For LaSO (Cmce), the strain along [100] under uniaxial stress is varied until the band gap is 1.40 eV within 0.01 eV. All runs use PBEsol in the unnamed code. Runs are possible only at the following settings: -1.5, -0.75, 0, +0.75 and +1.5 %.

First run at +1.5 %: 1.26 eV.

The result of the first run, made at an end of the range, is too low. Only settings on one side are left, and +0.75 % comes next, giving 1.29 eV.

A linear estimate through the last two results gives about -2.00 %. Nearest available is -1.5 %: 1.40 eV.

This is within the tolerance. The search is complete after three runs.